Among 13 crystals that contain zirconium, we calculate the maximum zone-centre phonon frequency without LO shift of one candidate at a time with MACE-MPA-0 in MACE, looking for one within 20.00 cm⁻¹ of 293.75 cm⁻¹. The volume per atom of every candidate is known from previous calculations. Here they are:

```json
[
  {"candidate": "Ba3Zr2SnO9", "structure": "P4/mmm", "volume per atom (Å³)": 15.19},
  {"candidate": "Ba2ZrTiS6", "structure": "Fm-3m", "volume per atom (Å³)": 24.02},
  {"candidate": "Zr2Ta3C5", "structure": "R-3m", "volume per atom (Å³)": 11.88},
  {"candidate": "ZrSiSn2O8", "structure": "C2/m", "volume per atom (Å³)": 11.49},
  {"candidate": "ZrNbRu2", "structure": "P4/mmm", "volume per atom (Å³)": 16.90},
  {"candidate": "CaZrSb2", "structure": "R-3m", "volume per atom (Å³)": 28.27},
  {"candidate": "ZrNbSiC", "structure": "R3m", "volume per atom (Å³)": 15.32},
  {"candidate": "ZrMo2", "structure": "cubic Laves", "volume per atom (Å³)": 18.33},
  {"candidate": "Zr2SiGe", "structure": "Pmmm", "volume per atom (Å³)": 18.74},
  {"candidate": "Zr3HfS8", "structure": "Pmmm", "volume per atom (Å³)": 20.40},
  {"candidate": "ZrTiVN3", "structure": "Imm2", "volume per atom (Å³)": 10.27},
  {"candidate": "ScZr3Al12", "structure": "P4mm", "volume per atom (Å³)": 17.21},
  {"candidate": "ZrNbSiGe", "structure": "Pmmm", "volume per atom (Å³)": 17.45}
]
```

The choice is guided by a pattern seen earlier in crystals that contain zirconium. Those whose volume per atom is larger mostly have a lower maximum zone-centre phonon frequency without LO shift.

1. ScZr3Al12 goes first, and its maximum zone-centre phonon frequency without LO shift comes out at 345.62 cm⁻¹.
2. That is too high, so the next pick has a larger volume per atom: Zr2SiGe, at 18.74 Å³. It gives 304.43 cm⁻¹.

That matches the target of 293.75 cm⁻¹, so this crystal is the one the search was after.